**Locating a desired value of density among crystals of three elements**

Which of 12 crystals of three elements comes to a density of 3.3 g/cm³, within 0.2 g/cm³, was determined through successive PBEsol calculations in GPAW 26.7.0, one candidate per run.

For all candidates, the mean atomic mass is known beforehand, as shown below.

```json
[
  {"candidate": "CoAsS (Pca2_1)", "mean atomic mass (u)": 55},
  {"candidate": "TaNbO4 (Cmmm)", "mean atomic mass (u)": 56},
  {"candidate": "Ga2SiSe (I-42d)", "mean atomic mass (u)": 62},
  {"candidate": "Si3SnO8 (C2)", "mean atomic mass (u)": 28},
  {"candidate": "Cu3SbSe4 (P-43m)", "mean atomic mass (u)": 79},
  {"candidate": "GaBSb2 (P3m1)", "mean atomic mass (u)": 81},
  {"candidate": "AlGaTe3 (Imma)", "mean atomic mass (u)": 96},
  {"candidate": "KLaO2 (P6_3/mmc)", "mean atomic mass (u)": 53},
  {"candidate": "BaLi2S2 (P-3m1)", "mean atomic mass (u)": 43},
  {"candidate": "Al6Co5Rh (P4/mmm)", "mean atomic mass (u)": 47},
  {"candidate": "HfW3Si4 (Pmm2)", "mean atomic mass (u)": 105},
  {"candidate": "Sc3Ge2Cl (P-3m1)", "mean atomic mass (u)": 53}
]
```

Earlier results for crystals of three elements show that those with a higher mean atomic mass mostly have a higher density, and this trend guided the choice.

Starting with AlGaTe3, the calculation gives a density of 5.8 g/cm³. The result lies above the target, and the search moves to a lower mean atomic mass. For Cu3SbSe4 (79 u) the calculation yields 6.5 g/cm³. For Cu3SbSe4, the value went in the opposite direction to that expected, so the mean atomic mass alone does not determine the outcome. As the value is above the target, Al6Co5Rh is chosen next for its lower mean atomic mass of 47 u, and it gives 6.6 g/cm³. The outcome for Al6Co5Rh runs counter to the expected trend, so the mean atomic mass cannot be the sole guide. As the value is above the target, Si3SnO8 is chosen next for its lower mean atomic mass of 28 u, and it gives 3.0 g/cm³. This is too low, so a crystal with a higher mean atomic mass is taken next: BaLi2S2, with a mean atomic mass of 43 u. It gives 3.2 g/cm³. This crystal is therefore the one that was sought, and the search ended there.